The question here is what thickness of a film with (11-20) faces brings the ionisation energy of AlN (P6_3/mmc) to 5.802 eV, to within 0.020 eV. Calculations with HSE06 in VASP answer it. All structures come from an earlier relaxation with PBE. The settings we could run are 5, 6.6, 8.3 and 9.9 Å. Nothing in between was computed.

First run at 6.6 Å: 5.621 eV. Below target. To see which way to go, the next run is at 5 Å, with 5.792 eV. Good enough. The search ends here, after two runs in total.